## Setting the volume per atom of AlCoCu4Ag2 (Pmm2) through the strain along [010] under uniaxial stress

At which strain along [010] under uniaxial stress does the volume per atom of AlCoCu4Ag2 (Pmm2) reach 13.604 Å³, within 0.007 Å³? Answered by PET-OMat-S calculations in UPET. The settings are limited to -1.5, -0.75, 0, +0.75 and +1.5 %.

First run at +1.5 %: 13.702 Å³. The result so far is too high, and stretching a crystal usually gives it more volume. +0.75 % is therefore next and gives 13.674 Å³. Not yet there, so further on to -0.75 %: 13.601 Å³. That meets the target of 13.604 Å³ within tolerance after three runs. Search complete. Interpolated between the runs, the setting for exactly 13.604 Å³ is about -0.688 %.